The question here is which of 13 crystals that contain indium has a minimum direct gap of 2.069 eV, within 0.070 eV. The minimum direct gap was calculated with PBEsol in GPAW, for one candidate at a time. Before these calculations, the structures were relaxed with a different method, PBE.

For all candidates, the mean atomic mass is already known. The values are given in the following table.

```
candidate   structure  mean atomic mass (u)
ScZn4InO7    P6_3/mmc                 41.02
Zn2Al3InO8         Cm                 32.47
GaInAsP         P-4m2                 72.61
AlIn3N4         P-43m                 53.43
Al3Ga2InN6         Cm                 34.94
AlGa2InP4          Cm                 50.64
Sc2GaInO6       P-3m1                 37.04
Al7InAs3P5         Cm                 42.71
InSbSe2          P3m1                 98.63
GaIn2N3        Cmc2_1                 56.90
ScGaInN3         P3m1                 45.25
GaIn2BiSe6         R3                 98.22
LuGa2InO6          R3                 52.52
```

In earlier results for crystals that contain indium, the mean atomic mass and the minimum direct gap mostly move in opposite directions, so that a higher mean atomic mass goes with a smaller minimum direct gap. We use this to pick candidates.

We started with GaIn2BiSe6, which gives 0.892 eV.

The result falls short of the target, which points to a crystal with a lower mean atomic mass. For GaIn2N3, with 56.90 u, the value is 0.190 eV.

Here the rule of thumb does not hold: GaIn2N3 moves the result away from the target. Other factors besides the mean atomic mass evidently matter, and the search continues. Since the result is too low, we moved to a lower mean atomic mass and calculated Al3Ga2InN6 (34.94 u), obtaining 1.953 eV.

The linear estimate based on the last two results is a mean atomic mass of about 33.50 u. We therefore calculated Zn2Al3InO8, whose mean atomic mass of 32.47 u is the closest among those left, and obtained 2.027 eV.

With this result, the crystal is identified after four runs.